## Adjusting thickness of a film with (001) faces to reach a target minimum direct gap for Ag2SO4 (Fddd)

At which thickness of a film with (001) faces does the minimum direct gap of Ag2SO4 (Fddd) equal 1.657 eV, within 0.020 eV? LAK calculations in VASP 6.6.1 are used to answer this. The calculations used crystal structures relaxed with PBE. Runs are available at 6.1, 9.2, 12.3 and 15.3 Å and at no intermediate or further settings.

At 9.2 Å, the first calculation gives 1.873 eV. Because the value is too high and one point does not give the direction, the next run is at 12.3 Å. The result is 1.804 eV. The last step went in the right direction but not far enough, so the next run is at 15.3 Å. It gives 1.667 eV. This is within the tolerance, so the search ends after three runs.